We searched among 14 crystals that contain lanthanum for one with a mean nearest-neighbour distance of 2.48 Å, within 0.05 Å, calculating the mean nearest-neighbour distance with PBEsol in VASP for one candidate at a time.

Each candidate's mean atomic mass was known beforehand and is given in the table below.

```
candidate   structure  mean atomic mass (u)
LaSnB12        P4/mmm                    28
La3YSe4         Pm-3m                   103
La2AlFeS6       Fm-3m                    55
LaCu        CsCl type                   101
La2Y2N3F3          Pm                    55
Ba2LaVO6         I4/m                    56
La4SeS3O4          Cm                    66
LaYSc2O6        I-42m                    41
LaZnSb2        P4/nmm                   112
LaSiB12        P4/mmm                    21
LaYTa2O8           P2                    60
NaLaTa2O7       I-4m2                    58
La2ZnGaNi8      P-6m2                    74
La4P3S          Pm-3m                    85
```

Earlier results for crystals that contain lanthanum link a higher mean atomic mass to a larger mean nearest-neighbour distance in most cases, and this tendency served as a guide in choosing among them.

We began with La2Y2N3F3, for which the calculation yields 2.33 Å. As the value lies below the target, the search continued with La4SeS3O4, which has a higher mean atomic mass of 66 u and gives 2.30 Å. The result for La4SeS3O4 did not follow the expected trend and moved away from the target, a reminder that the mean atomic mass is not all that matters. The search went on from there. As the value lies below the target, the search continued with La2ZnGaNi8, which has a higher mean atomic mass of 74 u and gives 2.49 Å. With agreement within the tolerance, this crystal is the one sought, found after three runs.